Picking one of the crystals of three elements by its minimum direct gap

There are 12 crystals of three elements to choose from. The target is a minimum direct gap of 1.96 eV, with a tolerance of 0.10 eV. The candidates are calculated one after another with GLLB-SC in GPAW. These calculations start from structures that had already been relaxed with LDA.

For all candidates, the mean atomic mass is already available. The following table lists it.

```json
[
  {"candidate": "GeSnTe2", "structure": "Cm", "mean atomic mass (u)": 111.63},
  {"candidate": "ZrHfSe4", "structure": "Pmmn", "mean atomic mass (u)": 97.60},
  {"candidate": "Zn2TeSe", "structure": "P3m1", "mean atomic mass (u)": 84.33},
  {"candidate": "ScIn5N6", "structure": "P31m", "mean atomic mass (u)": 58.59},
  {"candidate": "Si3Ge3N8", "structure": "C2", "mean atomic mass (u)": 29.59},
  {"candidate": "BaTiO3", "structure": "P4mm", "mean atomic mass (u)": 46.64},
  {"candidate": "Cs2TeCl6", "structure": "Fm-3m", "mean atomic mass (u)": 67.35},
  {"candidate": "Ta3Al3N8", "structure": "P-6", "mean atomic mass (u)": 52.56},
  {"candidate": "HfPtGe", "structure": "half-Heusler", "mean atomic mass (u)": 148.73},
  {"candidate": "Ge2TeS", "structure": "Cm", "mean atomic mass (u)": 76.23},
  {"candidate": "ZnGeAs2", "structure": "I-42d", "mean atomic mass (u)": 71.96},
  {"candidate": "MgHgS2", "structure": "R3m", "mean atomic mass (u)": 72.25}
]
```

Earlier results for crystals of three elements show a trend. Those with a higher mean atomic mass mostly have a smaller minimum direct gap. We use this to guide the choice.

1. For the first run, I chose ZrHfSe4. Its calculated minimum direct gap is 0.90 eV.
2. This result is too low. So the next candidate should have a lower mean atomic mass. I chose Ge2TeS, with a mean atomic mass of 76.23 u. It gives 0.74 eV.
3. The result for Ge2TeS is further from the target than before. The rule of thumb predicted the opposite. So the mean atomic mass does not explain everything. The search continues from here. Since the value is too low, the search moves to a lower mean atomic mass. The next candidate is Ta3Al3N8, with 52.56 u. It gives 3.17 eV.
4. The last two results define a straight line. On this line, the target lies at a mean atomic mass of about 64.35 u. The next candidate is Cs2TeCl6, with 67.35 u. It gives 4.06 eV.
5. For Cs2TeCl6, the value went further from the target. This does not fit the rule of thumb. The mean atomic mass alone does not decide the result. I continued the search. Since the value is too high, the search moves to a higher mean atomic mass. The next candidate is MgHgS2, with 72.25 u. It gives 1.91 eV.

This crystal meets the target. No further candidates need to be checked.